At which strain along [001] under uniaxial stress does the uniaxial stress of Si2GeO6 (C222) come to −1.3 GPa, within 0.2 GPa? We determine this with PBE in GPAW. The available settings are -2, -1, +1 and +2 %, and no others.

A first calculation at −1 % gives −0.7 GPa. The value so far is too high. Since more stretching needs more tensile stress, the next run moves to −2 %, which gives −1.4 GPa. With this value inside the tolerance, no further run is needed. For exactly −1.3 GPa, interpolation between the runs suggests about −1.86 %.